### Selecting a crystal by its effective electron mass from among crystals of three elements

Which of the 10 crystals of three elements reaches an effective electron mass of 2.63 mₑ, within 0.03 mₑ? The candidates are calculated in turn with PW91, using VASP.

The following table gives the minimum direct gap of the candidates, as obtained in earlier calculations.

| candidate | structure | minimum direct gap (eV) |
|---|---|---|
| Al3In2Sb5 | R3m | 0.34 |
| SiGeO4 | Cmmm | 2.59 |
| AlGa2As3 | I-4m2 | 0.63 |
| AlBN2 | P-4m2 | 3.09 |
| SiGe3O8 | P2/m | 1.71 |
| Si7Ge8Sn | P-4m2 | 0.35 |
| ZrSi3O8 | P2/m | 1.31 |
| Si3GeO8 | P2/m | 3.55 |
| TiSiO4 | Cmmm | 1.06 |
| ScAlO3 | C2/c | 3.93 |

Among crystals of three elements, a larger minimum direct gap has mostly been found together with a larger effective electron mass in earlier results. The search makes use of this. We begin with Al3In2Sb5, which gives 0.03 mₑ. The result falls short of the target. The next candidate therefore has a larger minimum direct gap: ScAlO3 (3.93 eV), which gives 2.62 mₑ. This agrees with the target of 2.63 mₑ within the tolerance, which identifies the crystal sought after two runs.